The task is to find a crystal with a change in volume per atom of 3.261 % among 12 mercury-doped crystals. A result within 0.200 % counts. We run MACE-MPA-0 in MACE 0.3.16, one candidate at a time.

Before we start, here is the distance to the site's neighbours of each candidate, taken from earlier calculations.

| candidate | crystal structure | defect | mean distance to neighbours (Å) |
|---|---|---|---|
| Ga2MoO6 | P4_2/mnm | Hg-doped, cell of 36 atoms | 2.2200 |
| Al3BN4 | P-43m | Hg-doped, cell of 32 atoms | 2.2697 |
| B6P5N | Cm | Hg-doped, cell of 48 atoms | 2.1678 |
| Cu2ZnSnS4 | I-4 | Hg-doped, cell of 32 atoms | 2.5598 |
| AlGaCdS4 | P2 | Hg-doped, cell of 28 atoms | 2.5964 |
| ScGaCu2O4 | P-3m1 | Hg-doped, cell of 32 atoms | 2.3439 |
| AlGa2N3 | Cmc2_1 | Hg-doped, cell of 24 atoms | 2.2001 |
| Sc3Al2InN6 | P3m1 | Hg-doped, cell of 36 atoms | 2.2703 |
| Na2Be2O3 | P2_1/c | Hg-doped, cell of 28 atoms | 2.4350 |
| Al2Ga2SiO8 | Cm | Hg-doped, cell of 26 atoms | 2.3086 |
| AlGaSbAs | Pmm2 | Hg-doped, cell of 32 atoms | 2.7294 |
| LiGaSeS | Pmn2_1 | Hg-doped, cell of 32 atoms | 2.6524 |

We can use a trend seen in mercury-doped crystals. Those with a larger distance to the site's neighbours mostly have a smaller change in volume per atom.

1. We begin with Hg-doped ScGaCu2O4. Its calculated change in volume per atom is 4.616 %.
2. Too high, so the next pick has a larger distance to the site's neighbours. That is Hg-doped Na2Be2O3, at 2.4350 Å, and it comes out at 3.161 %.

This crystal is the one we were looking for.